Target: a volume per atom of 35.9 Å³ for Cs2AgBiBr6 (Fm-3m), within 0.1 Å³. Setting: biaxial strain in the (111) plane. Method: PBEsol in VASP 6.6.1. Calculations are available only at 0, +1, +2 and +3 %.

We start at 0 %. This gives 35.0 Å³. The value so far is too low. Since stretching a crystal usually gives it more volume, the next run uses +1 %. It gives 35.3 Å³. A straight line through the last two points meets the target near +3.0 %. We take +3 %, the nearest setting, which gives 35.9 Å³. This is within the tolerance of the target, so the search stops.